**Screening crystals that contain nitrogen by minimum direct gap**

Among 9 crystals that contain nitrogen, we look for one with a minimum direct gap of 6.70 eV ± 0.10 eV. Candidates are calculated one by one with PBE0 in VASP. Structure relaxation had been done beforehand with r2SCAN. Known values of mean atomic mass for all candidates:

| candidate | mean atomic mass (u) |
|---|---|
| AlBN2 (Pca2_1) | 16 |
| Y3Sc2In3N8 (Cm) | 51 |
| In6As5N (P31m) | 90 |
| GaIn3N4 (R-3m) | 59 |
| Mg3Zn3In4N8 (C2) | 47 |
| YScAlN3 (Amm2) | 34 |
| YSc4N5 (C2/m) | 34 |
| InBN2 (P3m1) | 38 |
| YScC3N6 (Cm) | 23 |

Earlier calculations on crystals that contain nitrogen show mean atomic masses and minimum direct gaps mostly moving in opposite directions: a higher mean atomic mass tends to come with a smaller minimum direct gap. The search relies on this.

The first candidate is GaIn3N4, with a minimum direct gap of 2.03 eV. The result lies below the target. A crystal with a lower mean atomic mass comes next, AlBN2 (16 u), and gives 6.75 eV. With this result, the crystal fits the target of 6.70 eV, and no further candidates are needed. The search took two runs.